The aim of this experiment is to find the thickness of a film with (11-20) faces at which AlBPN (P3m1) has a minimum direct gap of 1.84 eV, with a tolerance of 0.02 eV. The runs use PBEsol in VASP 6.6.1. All calculations start from structures that were relaxed earlier with PBE. We can perform runs at 6.3, 7.9, 9.5 and 11.1 Å, but at no other settings.

Starting at 7.9 Å, the result is 1.67 eV. This is too low. One run does not show which way to move, so a second run is made at 11.1 Å. It gives 1.46 eV. This went the wrong way. A run on the opposite side, at 6.3 Å, gives 1.84 eV. With this the target of 1.84 eV is met within the tolerance, and the search is complete.